**Matching a target density of states at the Fermi level within crystals that contain tantalum**

We screen 12 crystals that contain tantalum for a density of states at the Fermi level of 1.739 states/eV per atom, allowing 0.060 states/eV per atom, with sequential PBEsol calculations in CP2K 2026.2. The table below lists the mean atomic mass, which we know in advance for all candidates.

```
candidate  structure  mean atomic mass (u)
TaAlB4          Pmmm                    42
TiTa            Cmmm                   114
TaWSi3Ge        P4mm                    87
TaNbN2          P3m1                    75
TaInB4          Pmmm                    57
HfTaNi2       P4/mmm                   119
ZrTa            Cmmm                   136
TaWCN             Cm                    98
TaNbC2         P-6m2                    74
Ta4CoRu       P4/mmm                   147
TaNbP2          P3m1                    84
TaC          WC type                    96
```

Earlier results for crystals that contain tantalum show that those with a higher mean atomic mass mostly have a higher density of states at the Fermi level, and this guides the choice of candidates.

Our first calculation, for TaNbN2, gives 0.243 states/eV per atom.

This is too low, so we turn to a crystal with a higher mean atomic mass: ZrTa, with a mean atomic mass of 136 u, gives 1.704 states/eV per atom.

ZrTa gives 1.704 states/eV per atom, within the tolerance, so the search stops here after two runs.